Calculations (MACE-MPA-0, MACE) are used to find at which biaxial strain in the (001) plane the volume per atom of KCl (rock salt) equals 31.59 Å³, to within 0.08 Å³. The available settings are limited to -3.6, -2.4, -1.2 and 0 %.

A first run at 0 % gives 32.71 Å³. Result so far: too high. It is known that stretching a crystal usually gives it more volume. Accordingly, −2.4 % was run next and gave 31.58 Å³. The value is within the tolerance, and the search was stopped here, after two runs.